This part looks for a crystal among 16 crystals that contain lead whose Young's modulus is 62 GPa, with a tolerance of 9 GPa. Candidates are calculated one after the other with MACE-MPA-0, using MACE. The table below lists the mean nearest-neighbour distance of each candidate, taken from earlier calculations.

| candidate | mean nearest-neighbour distance (Å) |
|---|---|
| GeSnPb3 (Cm) | 2.83 |
| Ta3Nb3Pb2 (Pmm2) | 2.74 |
| SnPb3Te4 (Cmmm) | 3.25 |
| CaPbO2 (P-6m2) | 2.49 |
| GePb3C2 (Imm2) | 2.38 |
| Ba2SrPb3O9 (Pm) | 2.30 |
| FeRuPb2O6 (Fm-3m) | 2.14 |
| Ca2PbO4 (Pbam) | 2.25 |
| Si5PbC6 (P3m1) | 1.93 |
| Ge3Pb (Cm) | 2.56 |
| Ge2Sn5Pb3 (R3m) | 2.80 |
| SnPb2Se4 (Ama2) | 2.70 |
| TaAlPb2O6 (P4/mmm) | 2.12 |
| AgPb (CsCl type) | 3.18 |
| Li2Ta2PbO7 (I4/mmm) | 2.06 |
| Cs2SnPbCl6 (P4/mmm) | 3.07 |

Earlier results for crystals that contain lead show that those with a larger mean nearest-neighbour distance mostly have a lower value of the Young's modulus. This was used to guide the choice of candidates. Si5PbC6 is calculated first, with a result of 296 GPa. This is too high, so the next candidate has a larger mean nearest-neighbour distance: Cs2SnPbCl6, with 3.07 Å. It gives 28 GPa. A straight line through the two latest results points to a mean nearest-neighbour distance near 2.93 Å. The remaining candidate closest to this is GeSnPb3 (2.83 Å). The calculation yields 21 GPa. With GeSnPb3, the value moved away from the target instead of closer, which shows that the mean nearest-neighbour distance does not decide everything. The search therefore continues. Since the result is below the target, a crystal with a smaller mean nearest-neighbour distance is chosen next. This is SnPb2Se4, whose mean nearest-neighbour distance is 2.70 Å, and it gives 26 GPa. Since the result is below the target, a crystal with a smaller mean nearest-neighbour distance is chosen next. This is Ge3Pb, whose mean nearest-neighbour distance is 2.56 Å, and it gives 44 GPa. The last two results give a straight line. The target lies at a mean nearest-neighbour distance of about 2.42 Å. Of the candidates left, GePb3C2 is closest (2.38 Å). It gives 67 GPa. This result is close enough to the target of 62 GPa, so the search ends with this crystal after six runs.